Screening of crystals that contain antimony for a specified bulk modulus

We require a crystal, from 9 crystals that contain antimony, whose bulk modulus is 36 GPa (tolerance 3 GPa). Each candidate is calculated in turn with SevenNet at the SevenNet-0 level.

Previous calculations provide the mean nearest-neighbour distance for each candidate, as follows.

<table>
<tr><th>candidate</th><th>structure</th><th>mean nearest-neighbour distance (Å)</th></tr>
<tr><td>Ca8BiSb3O2</td><td>Amm2</td><td>2.70</td></tr>
<tr><td>AlGaAuSb3</td><td>Imm2</td><td>2.69</td></tr>
<tr><td>AlGaTlSb3</td><td>Imm2</td><td>2.74</td></tr>
<tr><td>Nb3SbO10</td><td>Cm</td><td>1.92</td></tr>
<tr><td>Ga2In3Sb2As3</td><td>R3m</td><td>2.63</td></tr>
<tr><td>Ba2Sr2BiSb</td><td>Imm2</td><td>3.47</td></tr>
<tr><td>Sc2BiSbTe4Se2</td><td>Pm</td><td>2.83</td></tr>
<tr><td>Al4BSb2As3</td><td>Imm2</td><td>2.37</td></tr>
<tr><td>TaSbO5</td><td>Amm2</td><td>1.94</td></tr>
</table>

Among crystals that contain antimony, a larger mean nearest-neighbour distance has generally gone with a lower bulk modulus in earlier results, and the search is steered accordingly.

Starting with TaSbO5, the bulk modulus comes out at 181 GPa.

Being too high, this points towards a larger mean nearest-neighbour distance. The candidate Sc2BiSbTe4Se2, with a mean nearest-neighbour distance of 2.83 Å, gives 14 GPa.

The straight line through the two latest results meets the target at a mean nearest-neighbour distance of about 2.71 Å. Among the remaining crystals Ca8BiSb3O2, with 2.70 Å, is closest, and its result is 45 GPa.

The last two results, joined by a straight line, point to a mean nearest-neighbour distance of about 2.74 Å. AlGaTlSb3, with 2.74 Å, is the closest remaining candidate and gives 43 GPa.

Outcome: no match found. The guiding rule, taken together with the results so far, places the mean nearest-neighbour distance of the required crystal between 2.74 Å and 2.83 Å. No untried candidate lies in that interval. Closest result recorded: AlGaTlSb3, with 43 GPa.